### Target lattice parameter a of AlSb (zinc blende): scan over share of Sb replaced by P

The question was at which share of Sb replaced by P the lattice parameter a of AlSb (zinc blende) would come to 6.0548 Å, with a tolerance of 0.0400 Å. Calculations with PBE in VASP were used to answer it. Only the settings 0, 25, 50, 75 and 100 % were accessible to the calculations.

A first run was made at 50 %. It gave 5.8627 Å.

The value was below the target. Since a single run gave no direction, we tried 75 % next, which gave 5.6840 Å.

A linear estimate from the last two runs put the target at about 23 %, so we ran at 25 %, the closest setting available. It gave 6.0452 Å.

This was close enough to the target, and we stopped the search at that point.

The following table records every run, in the sequence in which it was done.

| share replaced (%) | a (Å) |
|---|---|
| 50 | 5.8627 |
| 75 | 5.6840 |
| 25 | 6.0452 |